The question is which pressure gives Ba2NbBiO6 (P4/mmm) a volume per atom of 15.54 Å³, within 0.05 Å³. It is answered by calculations with r2SCAN, carried out in VASP. Calculations are available only at the following settings: 0, 2.5, 5, 7.5 and 10 GPa.

A first calculation at 0 GPa gives 15.82 Å³. As the result to date is too high, and because pressure lowers the volume per atom, the search moves to 5 GPa. This gives 15.27 Å³. A straight line through the last two runs reaches the target at about 2.5 GPa. The nearest available setting is 2.5 GPa, which gives 15.54 Å³. This is within the tolerance, and the search ends after three runs.